The task is to find which of 9 crystals that contain thallium has a longitudinal speed of sound of 2.132 km/s, within 0.070 km/s. Single-candidate runs with r2SCAN in VASP 6.6.1 are used.

The candidates and their mean nearest-neighbour distance, taken from earlier calculations:

\begin{tabular}{lr}
\hline
candidate & mean nearest-neighbour distance (Å) \\
\hline
GaTlSb2 (P-4m2) & 2.74 \\
KTlI2 (P-3m1) & 3.54 \\
LaTlSe2 (R-3m) & 3.11 \\
KTlBr2 (P-3m1) & 3.31 \\
TlAs (zinc blende) & 2.71 \\
TlAgS2 (I-42d) & 2.55 \\
TlI (CsCl type) & 3.68 \\
Ti3TlN (Pm-3m) & 2.27 \\
TlCuS2 (P-4m2) & 2.38 \\
\hline
\end{tabular}

Earlier results for crystals that contain thallium show that those with a larger mean nearest-neighbour distance mostly have a lower longitudinal speed of sound. This guides the choice of candidates. Starting with GaTlSb2 gives 3.329 km/s. This is too high, so a crystal with a larger mean nearest-neighbour distance is next: KTlBr2, with a mean nearest-neighbour distance of 3.31 Å. It gives 2.419 km/s. Linear estimate from the last two points: target at a mean nearest-neighbour distance of about 3.49 Å. Closest remaining candidate: KTlI2, at 3.54 Å. Result: 2.170 km/s. With a deviation from 2.132 km/s inside the tolerance, this crystal is the one sought.